At which strain along [001] under uniaxial stress does the volume per atom of MgO (rock salt) come to 9.32 Å³, within 0.01 Å³? This is determined here with LAK calculations carried out in VASP. The calculations are possible at the settings -1.6, -0.8, 0, +0.8 and +1.6 % and at no others.

The initial run is made at -0.8 % and gives 9.24 Å³. So far the value is too low. Since stretching a crystal usually gives it more volume, the next setting should lie on the side that corrects this, and +0.8 % was chosen. It gave 9.32 Å³. This is close enough to the target to end the search, which took two runs in total.